At what pressure does SrSnO3 (Imma) attain a volume per atom of 12.78 Å³, to within 0.04 Å³? Calculations with rigid-ion Morse in LAMMPS 22 Jul 2025 are used to answer this. Within this study, a crystal can be evaluated at 0, 2.5, 5, 7.5 and 10 GPa only.

At 0 GPa, the initial calculation yields 13.38 Å³. So far the value is too high. It is known that pressure lowers the volume per atom. The search therefore moves to 2.5 GPa, and the result is 13.17 Å³.

A linear estimate from the last two runs places the target near 7.1 GPa. The closest setting available is 7.5 GPa, which yields 12.79 Å³. The result lies within the tolerance, so the search is concluded.

For reference, all runs discussed so far are collected below, in chronological order.

| pressure (GPa) | volume per atom (Å³) |
|---|---|
| 0 | 13.38 |
| 2.5 | 13.17 |
| 7.5 | 12.79 |